Which of 15 films with (001) faces has an electron affinity of 4.224 eV, within 0.100 eV? We answer this by calculating candidates one by one with PBEsol in the unnamed plane-wave code.

Earlier calculations give the band gap for every candidate, as listed in the following table.

```
candidate         crystal structure                     film  band gap (eV)
LiNbO3(001)                    C2/c                   19.6 Å            2.8
LaBiO4(001)                    C2/c                    6.2 Å            0.8
NaMgF3(001)                    Pnma                    8.0 Å            5.8
TiO2(001)                  I4_1/amd                    9.6 Å            1.5
LaRhO3(001)                    Pnma                    5.4 Å            0.1
Sr3SiO(001)                    Pnma                   10.6 Å            0.2
AlN(001)                  rock salt                   16.2 Å            3.4
Ti3Se2O4(001)                     –   7 Å, Se at the surface            0.6
Na3SbSe4(001)                 I-43m                   18.5 Å            1.0
Ca2PN3(001)                    Cmce                   16.8 Å            2.7
YGaO3(001)                     C2/m                    6.0 Å            2.2
CaSO4(001)                     Cmcm                   10.5 Å            5.6
Sr10N5Cl2F3(001)                  –  13 Å, Cl at the surface            1.2
ZrHfO4(001)                 P-42_1m                   12.9 Å            3.6
KAgSiO3(001)                   C2/c                    7.5 Å            2.3
```

For films with (001) faces, a larger band gap mostly goes with a smaller electron affinity, as earlier results show. We use this to choose among the candidates.

1. Starting with Na3SbSe4(001), we obtain 4.591 eV.
2. Since the result is too high, we move to TiO2(001), whose band gap of 1.5 eV is larger. Its result is 4.769 eV.
3. With TiO2(001) the result moved away from the target, so the band gap does not account for everything. Being above the target, this points to a larger band gap, so we try YGaO3(001) at 2.2 eV. It yields 4.238 eV.

This is the crystal we wanted, and the search ended after three runs.